# The maximum zone-centre phonon frequency without LO shift of crystals of space group P3m1: a targeted search

Calculations with PBEsol in VASP are used to identify which of 8 crystals of space group P3m1 has a maximum zone-centre phonon frequency without LO shift of 378 cm⁻¹, within 30 cm⁻¹. The candidates are treated one at a time.

For each candidate, the bulk modulus has been obtained in earlier calculations. These values are as follows.

```
candidate    bulk modulus (GPa)
AuSnBi                       57
Al2GaSb2As                   56
WMoSiGe                     215
B3AsPN                      181
Al2GaBN4                    218
Ga3InAs2N2                   87
Mg3Zn2CdTe6                  41
Ga3AsP2                      80
```

Earlier results for crystals of space group P3m1 show that those with a higher bulk modulus mostly have a higher maximum zone-centre phonon frequency without LO shift. This guides the choice of candidates.

For Al2GaBN4, the first candidate, the calculated maximum zone-centre phonon frequency without LO shift is 1095 cm⁻¹.

This is too high, so a crystal with a lower bulk modulus is taken next: AuSnBi, whose bulk modulus is 57 GPa. It gives 132 cm⁻¹.

A straight line through the last two results puts the target at a bulk modulus of about 98 GPa. Of those left, Ga3InAs2N2 comes nearest (87 GPa), and it gives 595 cm⁻¹.

A straight line through the last two results puts the target at a bulk modulus of about 73 GPa. Of the remaining candidates, Ga3AsP2 comes nearest (80 GPa), and it gives 366 cm⁻¹.

The search is complete, since this crystal meets the target, 378 cm⁻¹.